## Matching a wanted electron affinity within sheets that contain bromine

The question here is which of 12 sheets that contain bromine has an electron affinity of 5.6 eV, within 0.1 eV. We calculate the electron affinity for one candidate at a time, using PBE in Quantum ESPRESSO. The candidates and their band gap, as known from earlier calculations, are these:

| candidate | band gap (eV) |
|---|---|
| KBr | 4.436 |
| BrO3 | 0.904 |
| SnPbBr4 | 2.231 |
| Ge2BrN | 1.095 |
| InBr | 2.413 |
| CuTe2Br | 0.860 |
| HgBr2 | 2.087 |
| CaCdBr4 | 3.306 |
| BiSbI2Br4 | 2.437 |
| Cu2Te4BrCl | 0.854 |
| CrSBr | 0.438 |
| CrCoS2Br2 | 0.155 |

In sheets that contain bromine, as earlier results show, the electron affinity mostly decreases as the band gap becomes larger. This served as our guide in the search. We start with BiSbI2Br4, which gives 4.2 eV. Too low, so we move to a smaller band gap. The candidate Ge2BrN has 1.095 eV and gives 4.3 eV. The last result falls short, so we go to CrCoS2Br2, where the band gap is smaller (0.155 eV). The calculation gives 5.6 eV. Since this crystal meets the target, we stop here.